For W3MoS8 (Imm2), we want the biaxial strain in the (010) plane at which its minimum direct gap equals 1.68 eV within 0.01 eV. Runs with r2SCAN+D3(BJ) in VASP settle this. Only the settings -3, -2, -1 and 0 % were available for the calculations.

At 0 %, the first calculation gives 1.71 eV. Our first run used the outermost setting there is, and the value it gave is too high. That leaves just one side to explore, so we move on to −2 %, which yields 1.63 eV. A linear estimate from the last two runs puts the target near −0.8 %, so we run at −1 %, the closest setting available, and get 1.69 eV. This run, at −1 %, gives 1.69 eV and meets the target, so we stop after three runs.